Among 9 crystals of space group P2_1/c, we look for one with a band gap of 1.8 eV, within 0.1 eV. The band gap is calculated with vdW-DF3-opt2 in Quantum ESPRESSO 7.5 for one candidate after another.

We start from values of volume per atom that were already calculated for every candidate:

```json
[
  {"candidate": "HfO2", "volume per atom (Å³)": 11.52},
  {"candidate": "C5Br4", "volume per atom (Å³)": 20.80},
  {"candidate": "CdH6C2", "volume per atom (Å³)": 10.32},
  {"candidate": "C5F4", "volume per atom (Å³)": 11.84},
  {"candidate": "HgH6C2", "volume per atom (Å³)": 10.71},
  {"candidate": "HfSe2", "volume per atom (Å³)": 22.79},
  {"candidate": "H4C5", "volume per atom (Å³)": 9.07},
  {"candidate": "MgH6C2", "volume per atom (Å³)": 8.40},
  {"candidate": "C5Cl4", "volume per atom (Å³)": 17.48}
]
```

To choose the next candidate, we use a trend seen in earlier results for crystals of space group P2_1/c: where the volume per atom is larger, the band gap is mostly smaller.

Starting with H4C5, we obtain 2.9 eV.

Too high, then, and so the next candidate should have a larger volume per atom. We take C5F4 (11.84 Å³) and find 2.9 eV.

The value lies above the target. Moving to a larger volume per atom, we calculate C5Cl4, whose volume per atom is 17.48 Å³, and get 2.1 eV.

A straight line through the last two results puts the target at a volume per atom of about 19.60 Å³. Among the crystals left, C5Br4 comes nearest, with 20.80 Å³, and it gives 1.8 eV.

This value is within the tolerance, so this crystal is the one we wanted.